## A search of crystals that contain iron for a prescribed mean nearest-neighbour distance

The aim is to identify, among 13 crystals that contain iron, a crystal with a mean nearest-neighbour distance within 0.02 Å of 2.05 Å. The mean nearest-neighbour distance is obtained with CHGNet 0.3.0 in the chgnet package for a single candidate at a time. As a guide, the table below gives the mean atomic mass, which is known for every candidate:

```
candidate           mean atomic mass (u)
FeCo3 (P4/mmm)                        58
SrFeSnBiO6 (F-43m)                    57
FeNi (P2/m)                           57
Sr3FeIrO6 (R-3c)                      55
La3Al2FeO9 (P-3m1)                    45
LaFePO (P4/nmm)                       60
FeSn2 (I4/mcm)                        98
La2GaFeO6 (R-3)                       50
NbFeCoSi (F-43m)                      59
FeB2 (P6/mmm)                         26
FeGe (P2_13)                          64
FeNiB2 (Amm2)                         34
Na2CrFeF6 (C2/m)                      27
```

For crystals that contain iron, previous results indicate that the mean nearest-neighbour distance is mostly larger where the mean atomic mass is higher. The choice of the next candidate is based on this trend.

The search begins with FeNiB2. Its mean nearest-neighbour distance is calculated to be 1.96 Å.

Being too low, this result points to a crystal with a higher mean atomic mass. The choice falls on La3Al2FeO9 (45 u), which yields 2.06 Å.

Its value lies within the tolerance, and this crystal is accordingly the one that was sought. The search required two runs.